For YSc2AlN4 (Cm), the biaxial strain in the (100) plane is varied until the strain normal to the plane reaches -0.31 % within 0.07 %. Each run is a PBEsol calculation in VASP 6.6.1. At present, the runs are limited to -1.5, -0.75, +0.75 and +1.5 %.

First, at +1.5 %: -0.65 %. The value so far is too low. Since a crystal that is stretched in a plane usually gets thinner across it, the next run uses -0.75 %, which gives 0.32 %. A linear estimate from the previous two runs gives about +0.71 %. Next comes +0.75 %, the nearest available setting, with -0.33 %. This is within the tolerance, so the search ends here.

Each run mentioned so far is given below, in order of execution.

| strain (%) | normal strain (%) |
|---|---|
| 1.5 | -0.65 |
| -0.75 | 0.32 |
| 0.75 | -0.33 |